## Finding the biaxial strain in the (001) plane at which MnIr (P4/mmm) reaches a target volume per atom

The aim of this part is to find the biaxial strain in the (001) plane at which the volume per atom of MnIr (P4/mmm) reaches 12.763 Å³, to within 0.030 Å³, using SCAN calculations in VASP 6.6.1. Only the settings -2.4, -1.2, 0, +1.2 and +2.4 % were available for the runs.

The first run, at 0 %, gives 12.914 Å³. It is known that stretching a crystal usually gives it more volume. As the current value was too high, this pointed towards −1.2 %, and that run returned 12.751 Å³. This meets the target of 12.763 Å³ within the tolerance, which brought the search to an end. From interpolation between the runs, the setting that gives exactly 12.763 Å³ is about −1.11 %.